Calculations with PET-OMat-S in UPET are made for one candidate at a time to find which of 12 crystals of space group P3m1 has a minimum optical phonon frequency of 18.63 cm⁻¹ to within 4.00 cm⁻¹.

For each candidate, the bulk modulus from earlier calculations is as follows.

```
candidate    bulk modulus (GPa)
Zn2Hg2TeS3                   49
CoNiRu2                     229
Al4Ni3Cu2Ir                 141
Mn2Cd4Se3S3                  49
Co8NiMo                     189
Pt2RhIr                     257
Al2InSbAs2                   54
Mg4Hg2SeS5                   51
TiTaMoP3                    173
NbGe2B                       85
CoSnN2                      113
Mn3Cu2PtSb3                  80
```

Among crystals of space group P3m1, a higher bulk modulus has mostly gone with a higher minimum optical phonon frequency in earlier results, and the search uses this to choose the next candidate.

First candidate: TiTaMoP3. Calculated minimum optical phonon frequency: 132.36 cm⁻¹. The result is too high. Zn2Hg2TeS3, with a lower bulk modulus (49 GPa), follows and gives 13.56 cm⁻¹. Linear estimate from the last two points: bulk modulus about 54 GPa. The closest remaining candidate is Al2InSbAs2, at 54 GPa, which yields 41.55 cm⁻¹. The value exceeds the target. Next is Mg4Hg2SeS5, which has a lower bulk modulus (51 GPa). Result: 17.91 cm⁻¹. This crystal meets the target, and no further candidates need to be checked.